## Dependence of the mean nearest-neighbour distance of LaBiO3 (R3c) on strain along [0001] under uniaxial stress

We sought the strain along [0001] under uniaxial stress at which the mean nearest-neighbour distance of LaBiO3 (R3c) reaches 2.2808 Å, within 0.0007 Å, using LDA calculations in CP2K 2026.2. The calculations are limited to -1, 0, +1 and +2 %.

The starting point was +2 %, which gave 2.2920 Å. So far the result is too high. It is known that stretching a crystal usually moves its atoms apart. The search therefore moves to +1 %. There the value is 2.2870 Å. From the last two runs, a linear estimate puts the target at about -0.2 %. The run at the nearest setting, 0 %, yielded 2.2810 Å. This lies within the tolerance of the target value. No further runs are needed.